You wanted to know at which biaxial strain in the (0001) plane ZrMoN2 (P-6m2) has a strain normal to the plane of 0.83 %, to within 0.08 %. I ran PBE in CP2K 2026.2 at several settings to find out. For the setting itself, the options are limited to -1.5, -0.75, +0.75 and +1.5 %.

The first run, at +1.5 %, gave −0.82 %. With the current value too low, and given that a crystal that is stretched in a plane usually gets thinner across it, the sensible next step was +0.75 %. It produced −0.42 %. From a linear estimate through the last two runs, the target should be at about −1.59 %. At −1.5 %, the nearest available setting, the result was 0.85 %. This lands close enough to the target of 0.83 %, and the search ended after three runs.